# Setting the density of HfC (rock salt) through the strain along [001] under uniaxial stress

Which strain along [001] under uniaxial stress brings the density of HfC (rock salt) to 13.10 g/cm³ within 0.03 g/cm³? PBEsol runs in VASP 6.6.1 decide it. Only -3, -1.5, 0, +1.5 and +3 % are available as settings.

Beginning at -3 %: 13.22 g/cm³. Stretching a crystal usually lowers its density. With the value too high, this points to 0 %, which gives 12.96 g/cm³.

A straight line through the last two runs reaches the target near -1.6 %. The nearest available setting is -1.5 %, which gives 13.09 g/cm³. -1.5 % meets the target: 13.09 g/cm³, against 13.10 g/cm³, after three runs.